We ask what biaxial strain in the (0001) plane brings the band gap of ScAlGaInO6 (R3) to 5.48 eV, allowing a deviation of 0.03 eV. The answer is sought through calculations with GLLB-SC in GPAW. Before these calculations were made, the structures had been relaxed with a different method, PBEsol. Runs are possible at no settings other than -3, -1.5, 0, +1.5 and +3 %, so the question can be answered only to within the spacing of this set.

The first run, at -3 %, gives 5.67 eV.
The search began at an end of the available settings, where the result proved too high. With every remaining option on the opposite side, the natural next step was -1.5 %, and it produced 5.60 eV.
Drawing a straight line through the last two points, one expects the target near +1.1 %. The run at +1.5 %, the nearest setting to this, yields 5.30 eV.
The last two runs, joined by a straight line, suggest that the target is reached at about -0.3 %. We therefore take 0 %, the nearest setting, and obtain 5.49 eV.
This lies within the tolerance, and the search ends here.